This memo reports a search among 12 crystals that contain hydrogen for one with a mean nearest-neighbour distance of 1.8825 Å, to within 0.0300 Å. Candidates are calculated one after another with rev-vdW-DF2 using VASP. Each candidate's mean atomic mass is available beforehand, as listed here.

| candidate | mean atomic mass (u) |
|---|---|
| BaGa2H2 (P-3m1) | 55.8 |
| InAgH2O2 (Amm2) | 42.8 |
| H2SO4 (P2_12_12_1) | 14.0 |
| H2SeO3 (P1) | 21.5 |
| MgZnSn2H6 (Amm2) | 33.3 |
| ScInH2F2 (R3m) | 33.3 |
| InH2N (P3m1) | 32.7 |
| GeH4 (Pmma) | 15.3 |
| FeH2O2 (C2/m) | 18.0 |
| PtH2O2 (P-3m1) | 45.8 |
| ScHO2 (P6_3/mmc) | 19.5 |
| H2SO3 (P1) | 13.7 |

For crystals that contain hydrogen, earlier results link a higher mean atomic mass to a larger mean nearest-neighbour distance in most cases. The choice of candidates follows that trend.

A first calculation for PtH2O2 returns 1.2438 Å. The value is below target. A higher mean atomic mass should help, so BaGa2H2 (mean atomic mass 55.8 u) was run next and gives 1.8945 Å. Target of 1.8825 Å met. This crystal is the one the search was after.